**Finding the biaxial strain in the (0001) plane at which Ni4Si3Ge (R3) reaches a target strain normal to the plane**

The strain normal to the plane of Ni4Si3Ge (R3) depends on the biaxial strain in the (0001) plane. Runs with r2SCAN in VASP are used to find where it comes to 0.586 %, within 0.100 %. Runs can only be done at -1, -0.5, +0.5 and +1 %. Nothing in between is available.

At -1 %, the first calculation yields 1.102 %.

The value so far is too high. Since a crystal that is stretched in a plane usually gets thinner across it, the next run moves to +0.5 %, which gives -0.516 %.

A straight line through the two latest runs crosses the target at about -0.52 %. The run at -0.5 %, nearest to this, gives 0.550 %.

This meets the tolerance, which ends the search after three runs.

The table lists all runs described above, in the order in which they were made.

| strain (%) | normal strain (%) |
|---|---|
| -1 | 1.102 |
| 0.5 | -0.516 |
| -0.5 | 0.550 |